# The elastic constant C44 across crystals of space group Pa-3 and the search for a target value

The question: which of 13 crystals of space group Pa-3 has an elastic constant C44 of 50.4 GPa, within 3.0 GPa? The elastic constant C44 is calculated with PBEsol in VASP, one candidate at a time. The formation energy of every candidate is known from earlier calculations. Here they are.

```
candidate  formation energy (eV/atom)
PtP2                            -0.78
OsTe2                           -0.12
CuS2                            -0.19
OsSe2                           -0.25
CuSe2                           -0.11
PdP2                            -0.49
PtSe2                           -0.24
NiP2                            -0.48
PdSe2                           -0.30
RhSe2                           -0.46
PtAs2                           -0.55
ZnSe2                           -0.34
RuS2                            -0.71
```

For crystals of space group Pa-3, formation energy and elastic constant C44 tend to move in opposite directions. A higher formation energy mostly means a lower elastic constant C44. This trend steers the search. First candidate: PtAs2, with an elastic constant C44 of 74.2 GPa. The result is too high. ZnSe2 has a higher formation energy, namely -0.34 eV/atom. It comes out at 38.9 GPa. Linear estimate from the last two results: formation energy about -0.41 eV/atom. Closest remaining candidate RhSe2 (-0.46 eV/atom) gives 49.4 GPa. This crystal is the one sought. The search took three runs.